Among 9 crystals of space group R-3m that contain carbon, the one with a density of states near the Fermi level of 0.28 states/eV per atom, within 0.01 states/eV per atom, was sought. The density of states near the Fermi level was calculated for one candidate at a time at the r2SCAN-L level with VASP.

Below, the volume per atom known from earlier calculations is tabulated for each of the candidates.

\begin{tabular}{lr}
\hline
candidate & volume per atom (Å³) \\
\hline
NbVC2 & 10.17 \\
In4C3 & 17.19 \\
TiNbC2 & 10.74 \\
TaVC2 & 10.17 \\
ScNbC2 & 11.77 \\
ZrNbC2 & 12.10 \\
HfTaC2 & 11.76 \\
TaNbC2 & 11.25 \\
ZrTaC2 & 12.03 \\
\hline
\end{tabular}

Earlier results for crystals of space group R-3m that contain carbon show that those with a larger volume per atom mostly have a lower density of states near the Fermi level. This trend was used to guide the choice of candidates.

For ScNbC2, the first candidate, the density of states near the Fermi level was calculated as 0.15 states/eV per atom.

The result lay below the target. Accordingly, a candidate with a smaller volume per atom was selected, namely NbVC2 (10.17 Å³), which gave 0.46 states/eV per atom.

According to a linear estimate, the target corresponded to a volume per atom of about 11.10 Å³. The next candidate was TaNbC2 (11.25 Å³), which gave 0.35 states/eV per atom.

A crystal with a larger volume per atom was required, since the result was too high. For HfTaC2, with 11.76 Å³, the calculation yielded 0.28 states/eV per atom.

Since this result lies within the tolerance, the search was concluded with this crystal.